**A worked example: pressure and the lattice parameter a of Co4AsC2Cl (P-6m2)**

For Co4AsC2Cl (P-6m2), we look for the pressure that gives a lattice parameter a of 2.9910 Å (within 0.0020 Å). Calculations with r2SCAN in VASP 6.6.1 will tell us. The available settings are 0, 2, 4 and 8 GPa. No values in between can be computed here.

First try: 8 GPa. This gives 2.9741 Å.

Physics tells us that pressure usually shortens the lattice parameters. The value is too low, so we step to 4 GPa. The result is 2.9920 Å. That meets the tolerance. No further runs are needed.